Calculations with PBEsol in VASP are used to find out which biaxial strain in the (0001) plane brings the strain normal to the plane of TiSi6C7 (R3m) to -0.45 %, to within 0.04 %. It should be kept in mind that runs are possible only at -1.5, -0.75, +0.75 and +1.5 %.

A first run is made at -0.75 %, and it gives 0.23 %. The current result is too high. From physics it is known that a crystal that is stretched in a plane usually gets thinner across it. Following this, the next run used +1.5 % and gave -0.44 %. This meets the target of -0.45 % within the tolerance, and the search ends.